The question is which share of N replaced by C brings the gap between filled and empty levels of ScAl2Ga3N6 (Cm) to 0.5 eV, within 0.1 eV. Calculations with LDA in SIESTA answer it. The geometries are r2SCAN-relaxed. The available settings are 0, 5.56, 8.33 and 16.67 %. No others can be run.

The search starts at 16.67 %. The result is 0.0 eV. The first setting lay at the edge of the range. The resulting value was too low. The search could only continue in one direction. It continued with 8.33 %. The value there is 0.2 eV. The direction was right, the step too short. So the search continues to 0 %. The result is 2.8 eV. The target lies between the results at 0 % and 8.33 %. The next run is at 5.56 %, between the two. It gives 0.5 eV. The value falls inside the tolerance. The search took four runs in all.